## Exercise: screening crystals of space group R3m that contain tin for a target elastic constant C11

Problem: which of 12 crystals of space group R3m that contain tin has an elastic constant C11 of 107 GPa, within 10 GPa? We calculate the elastic constant C11 one candidate at a time, with PBEsol in the unnamed plane-wave code.

Earlier calculations give the mean nearest-neighbour distance of each candidate. The table below lists these values.

\begin{tabular}{lr}
\hline
candidate & mean nearest-neighbour distance (Å) \\
\hline
SnTe & 3.1316 \\
AgAuSn & 2.8327 \\
Ge2SnN4 & 1.9821 \\
InAgSn & 2.9268 \\
TiSi8SnC10 & 1.9010 \\
ZrHfSn2O6 & 2.0602 \\
CuAgSn & 2.6648 \\
SnPb3Te2Se2 & 3.0730 \\
PtSn3SeS7 & 2.4730 \\
Mg3CdSiSnO8 & 1.8900 \\
MgSnAsP & 2.5148 \\
SiGe4SnN8 & 1.9014 \\
\hline
\end{tabular}

Earlier results for crystals of space group R3m that contain tin show a trend. Those with a larger mean nearest-neighbour distance mostly have a lower elastic constant C11. We use this to guide the choice. The search begins with TiSi8SnC10, which gives 410 GPa. That value is too high. A larger mean nearest-neighbour distance should help, so we try InAgSn (2.9268 Å). The result is 61 GPa. From the last two points, a straight line predicts a mean nearest-neighbour distance of roughly 2.7916 Å. The nearest remaining crystal is AgAuSn, with 2.8327 Å. It yields 95 GPa. A straight line through the last two results puts the target at a mean nearest-neighbour distance of about 2.7995 Å. Of the remaining crystals, CuAgSn comes nearest, with 2.6648 Å. It gives 104 GPa. This is within the tolerance. So this crystal is the one we were looking for.